I looked for one of 10 crystals that contain bismuth with a formation energy of −0.2871 eV/atom within 0.0400 eV/atom, calculating the candidates one by one with optB88-vdW in SIESTA.

The candidates' mean nearest-neighbour distances, from calculations done earlier, are set out in this table:

```
candidate      structure  mean nearest-neighbour distance (Å)
MnBi2Te4            R-3m                                3.029
Al3BiSb2           I-4m2                                2.731
Ga2BiCl            P-6m2                                2.695
NaBiO3               R-3                                2.204
Sn2Pb4Bi2O13        Imm2                                2.192
Ag3Bi         Cu3Au type                                3.107
PdBi2             I4/mmm                                3.021
TaBi2SbCl2         P-6m2                                3.007
MnBi2Se4            R-3m                                2.833
GeBiSbSe4             Cm                                2.824
```

I chose candidates with one trend in mind: in earlier results for crystals that contain bismuth, those with a larger mean nearest-neighbour distance tend to have a higher formation energy.

1. I started with NaBiO3, which came out at −1.2717 eV/atom.
2. Since the result is below the target, I picked MnBi2Se4, whose mean nearest-neighbour distance is larger, at 2.833 Å. It came out at −0.4156 eV/atom.
3. A straight line through the last two results puts the target at a mean nearest-neighbour distance of about 2.927 Å. Of those left, TaBi2SbCl2 comes nearest with 3.007 Å, and it gave −0.2447 eV/atom.

No luck, I'm sorry to say. The search is done, and whilst the results and the guiding rule suggest a mean nearest-neighbour distance somewhere from 2.833 Å to 3.007 Å, there isn't an untried candidate within those bounds. Of everything tested, TaBi2SbCl2 came nearest, at −0.2447 eV/atom.